Take Re (hcp). Which thickness of a film with (11-20) faces gives it a density of states near the Fermi level of 0.74 states/eV per atom, to within 0.01 states/eV per atom? We'll find out by running r2SCAN+SOC in VASP. The geometries here were relaxed with PBE first. These calculations used them as they were. We can't pick any setting we like. We can run at 5.5, 6.9, 8.3 and 9.7 Å, and only there.

At 5.5 Å, the result is 0.93 states/eV per atom. That's our starting point. Too high at the extreme setting. So we can drop that end and look only the other way. 8.3 Å is next. The result is 0.74 states/eV per atom. Close enough to 0.74 states/eV per atom. We can stop.